# Target lattice parameter c for ZrNCl (R-3m), varying the pressure

Goal: find the pressure at which the lattice parameter c of ZrNCl (R-3m) reaches 26.969 Å, within 0.080 Å. Calculations with SevenNet-0+D3(BJ) in SevenNet answer this. Possible settings: 0, 1.5, 3 and 4.5 GPa only.

Run one is at 3 GPa and gives 26.792 Å.

Next run: 0 GPa, chosen because the value is too low and pressure usually shortens the lattice parameters. It gives 27.702 Å.

Target bracketed by 0 GPa and 3 GPa. Next run at 1.5 GPa, between them: 27.167 Å.

The target of 26.969 Å is bracketed by 1.5 GPa and 3 GPa, adjacent settings whose results both fall outside the tolerance. The nearer one is 3 GPa (26.792 Å). By straight-line interpolation the target would be reached at about 2.3 GPa.